For Mg4Zn3O7 (R-3m), the aim is to find the pressure at which the lattice parameter a comes to 2.966 Å, within 0.002 Å, using rigid-ion Morse calculations in LAMMPS 22 Jul 2025. Within this work, runs are possible at 0, 2, 4 and 8 GPa and at no other settings.

At 8 GPa, the first run yields 2.936 Å.

It is known that pressure usually shortens the lattice parameters. With the present value too low, the next run therefore uses 2 GPa, which yields 2.965 Å. With 2.965 Å at 2 GPa, the target of 2.966 Å is met, after two runs in total.